### A search by Debye temperature among crystals of space group Pmmm

Which of 9 crystals of space group Pmmm has a Debye temperature of 388 K, within 20 K? We calculate the Debye temperature with PBEsol in VASP 6.6.1, one candidate at a time. Earlier calculations provide the following values of the mean nearest-neighbour distance for the candidates.

| candidate | mean nearest-neighbour distance (Å) |
|---|---|
| Fe2PdPt | 2.6475 |
| Sc3InN4 | 2.2382 |
| AlNiCuIr | 2.5086 |
| Sc3GaN4 | 2.1901 |
| TiSi3O8 | 1.7898 |
| Zr2CN | 2.2870 |
| HfAlB4 | 1.9733 |
| Ti2SiSnO8 | 1.9023 |
| Sc3AlN4 | 2.1574 |

To choose among the candidates, the search uses what earlier results show for crystals of space group Pmmm, namely that a larger mean nearest-neighbour distance mostly comes with a lower Debye temperature. Starting with Sc3AlN4, we find a Debye temperature of 926 K. Too high, so we pick a crystal with a larger mean nearest-neighbour distance, namely Fe2PdPt at 2.6475 Å. It yields 390 K. This value meets the target of 388 K, so the search has found its crystal.